### Which biaxial strain in the (100) plane gives Fe4Ni (C2/m) the wanted maximum atomic spin moment

The maximum atomic spin moment of Fe4Ni (C2/m) should come to 2.52 μB, within 0.01 μB. The question is which biaxial strain in the (100) plane achieves this, and PBE calculations in SIESTA 5.4.2 settle it. Runs were possible at a fixed set of values, namely -1.5, 0, +1.5 and +3 %.

At 0 %, the first calculation yields 2.60 μB. That is too high. A single run does not show which way to go, so a second run follows at -1.5 %. It gives 2.52 μB. This result is close enough to the target of 2.52 μB. The search is over after two runs.